Biaxial strain in the (001) plane as a control on the density of HfGa5Co (P4/mmm)

At which biaxial strain in the (001) plane does the density of HfGa5Co (P4/mmm) come to 8.472 g/cm³, within 0.008 g/cm³? We answer this with PBE calculations in VASP 6.6.1. Runs are available at -0.5, 0, +0.5 and +1 % and at no other setting.

We start at 0 % and obtain 8.576 g/cm³. It is known that stretching a crystal usually lowers its density. As the present result is too high, the search continues with +1 % and finds 8.467 g/cm³. The result lies within the tolerance, which ends the search after two runs.